### Candidates among crystals that contain samarium for a required volume per atom

Which of 12 crystals that contain samarium has a volume per atom of 35.261 Å³, within 0.800 Å³? The volume per atom is calculated with PET-OMat-S in UPET, one candidate at a time.

For each candidate, the mean atomic mass is available in advance, as shown below.

```
candidate  structure  mean atomic mass (u)
SmSbTe        P4/nmm                133.24
SmO        rock salt                 83.18
Li2NdSm      Heusler                 77.12
Sm2TeS2        P-3m1                 98.49
Sm2VZnO6      P4/mmm                 51.30
SmCoPF        P4/nmm                 64.82
SmCd       CsCl type                131.38
LaSm            R-3m                144.63
SmGd2AlN      P4/mmm                101.17
SmY           P4/mmm                119.63
LaSmCrGa6      F-43m                 84.40
Sr2SmIn      Heusler                110.11
```

For crystals that contain samarium, a larger volume per atom has mostly been found together with a higher mean atomic mass in earlier results, and candidates are chosen on this basis. The search is begun with SmSbTe, for which 29.422 Å³ is obtained. The value falls short of the target. Next, LaSm is chosen for its higher mean atomic mass (144.63 u), and 35.449 Å³ is obtained. The target, 35.261 Å³, is met by this crystal, which is therefore the one sought.